## Finding the biaxial strain in its plane that gives NiSb2Te4 (single layer) the wanted film height

Using PET-OMat-S in UPET, I search for the biaxial strain in its plane at which the film height of NiSb2Te4 (single layer) equals 10.156 Å, within 0.020 Å. I can only run the calculation at the following settings: 0, +1, +2 and +3 %.

My first run is at +3 %. The result is 10.043 Å.

Since I began at an extreme setting and the value was too low, every remaining candidate lies on one side of it. I therefore move to +2 % and obtain 10.151 Å. This result lies within the tolerance of the target value, so no further run is needed.